At what thickness of a film with (11-20) faces does the electron affinity of MgCd3Te2Se2 (P3m1) reach 4.04 eV, to within 0.03 eV? This question is addressed here by calculations with PBE in GPAW 26.7.0. The set of settings at which calculations were possible is limited to 4.5, 6.8, 9 and 11.3 Å.

Calculated at 4.5 Å, the value is 3.45 eV. A value that is too low at an extreme setting leaves only one direction open. Accordingly, 9 Å was examined next, and it gave 3.96 eV. The direction was correct but the step too small. A further run at 11.3 Å yields 4.05 eV. The result is therefore within the tolerance, and the search concludes.